Using SevenNet with SevenNet-l3i5, we search for the share of Mg replaced by Zn that gives Mg3Si2GeP6 (P31m) a density of 3.13 g/cm³, accepting any result within 0.06 g/cm³ of this value. Runs are available at 0, 33.3, 66.7 and 100 % and at no other setting.

A first calculation at 0 % gives a value of 2.42 g/cm³. With the first run placed at the outermost setting and its result below the target, every remaining candidate lies on one side. The next step is 33.3 %, and it gives 2.75 g/cm³.

Fitting a straight line to the last two results suggests a setting of about 72 %. The run at 66.7 %, which is closest to this estimate, gives 3.12 g/cm³. This lies within the tolerance around the target of 3.13 g/cm³, so the search ends here after three runs.